The aim here is to find the pressure at which InCuSn (P4mm) attains a mean nearest-neighbour distance of 2.845 Å, to within 0.002 Å. The mean nearest-neighbour distance is computed with PET-OMAD-S in UPET. No settings other than 0, 1, 2 and 4 GPa were considered in the runs.

A first calculation at 0 GPa gives a value of 2.889 Å.

The current value is too high, and the physics offers a clear guide here: pressure usually brings the atoms closer together. Following this, the search turns to 2 GPa, where the value is 2.866 Å.

A straight line through the last two runs reaches the target at about 3.8 GPa. The nearest available setting is 4 GPa, which gives 2.846 Å.

With the result now inside the tolerance, the search ends. It required three runs in all.

The following table summarizes each of the runs described above, in order of execution.

| pressure (GPa) | mean nearest-neighbour distance (Å) |
|---|---|
| 0 | 2.889 |
| 2 | 2.866 |
| 4 | 2.846 |